This section finds the share of O replaced by H that gives TiO2 (I4_1/amd) a lattice parameter a of 3.828 Å. The tolerance is 0.001 Å. MACE-MPA-0 calculations in MACE 0.3.16 are used. Runs are possible only at 0, 2.78, 5 and 12.5 %.

A first calculation at 5 % yields 3.831 Å. The value is above the target. To find the direction, we run at 0 % and get 3.823 Å. A linear estimate from the last two runs puts the target near 3.1 %. We run at 2.78 %, the closest setting, and get 3.828 Å. This lies within the tolerance. The search stops here, after three runs.

The table below lists all runs in the order they were made.

| share replaced (%) | a (Å) |
|---|---|
| 5 | 3.831 |
| 0 | 3.823 |
| 2.78 | 3.828 |